Target: a volume per atom of 17.013 Å³, within 0.010 Å³, for LiAg2 (P-62m). Setting varied: strain along [1-100] under uniaxial stress. Method: RPBE in SIESTA. Only the settings -3.6, -2.4, -1.2 and 0 % can be computed.

The first run, at 0 %, gives 17.185 Å³.

The value so far is too high. Since stretching a crystal usually gives it more volume, the next run uses -2.4 %, which gives 17.017 Å³.

This is within the tolerance, so the search ends.